Task: find the biaxial strain in the (001) plane at which the density of GaIn5N6 (Pmm2) reaches 6.462 g/cm³, within 0.010 g/cm³. Calculations use MACE-MPA-0 in MACE 0.3.16. No settings other than 0, +1.5, +3 and +4.5 % can be run.

The initial calculation is made at +1.5 % and returns 6.493 g/cm³. Status: the value is too high. It is known that stretching a crystal usually lowers its density. Setting +3 % lies on the side this indicates, and its result is 6.438 g/cm³. Neither +1.5 % nor +3 % gives a result within tolerance, although the target of 6.462 g/cm³ lies between them and no setting exists in between. The better of the two is +3 %, at 6.438 g/cm³. A linear estimate places the target at approximately +2.3 %.